Bi6Te3Se4S2 (P-1): the share of Bi replaced by Sb is sought at which the density equals 5.9 g/cm³ within 0.1 g/cm³. Runs use rev-vdW-DF2 in VASP. The available settings are limited to 0, 33.3, 50, 83.3 and 100 %.

Starting at 33.3 %, the calculation gives 6.9 g/cm³.

The value is too high, and one run does not show the direction. A second run at 83.3 % gives 6.1 g/cm³.

From a straight line through the two latest results, the target is expected near 96 %. At 100 %, the nearest setting available, the result is 5.8 g/cm³.

The result lies within tolerance. Total: three runs.